Target: a density of 4.55 g/cm³ for Ga5As2P3 (C2), within 0.01 g/cm³, set by biaxial strain in the (010) plane. Runs use CHGNet 0.3.0 in the chgnet package. The accessible settings are limited to -3, -2, -1 and 0 %.

The search begins at 0 %, giving 4.49 g/cm³. Because stretching a crystal usually lowers its density, a value that is too low calls for a move to -2 %. That setting gives 4.54 g/cm³. The target 4.55 g/cm³ is met within the tolerance, which ends the search after two runs.